At which strain along [100] under uniaxial stress does the transverse strain of MgTiCo6C2 (P4/mmm) equal 0.23 %, within 0.05 %? The question is answered by MACE-MPA-0 calculations in MACE. The setting can take only the values -2, -1, +1 and +2 %, and no others are available for calculation.

The initial run is made at +2 % and gives -0.46 %. At this stage the result was too low. It is known that a crystal that is stretched in one direction usually shrinks across it. Accordingly, the search moved to +1 %, where the calculated value was -0.23 %. The straight line through the two most recent points crosses the target at about -1.0 %. A run at -1 %, the nearest available setting, gives 0.25 %. As this is within the tolerance of the target value, no further runs were made. The search required three runs.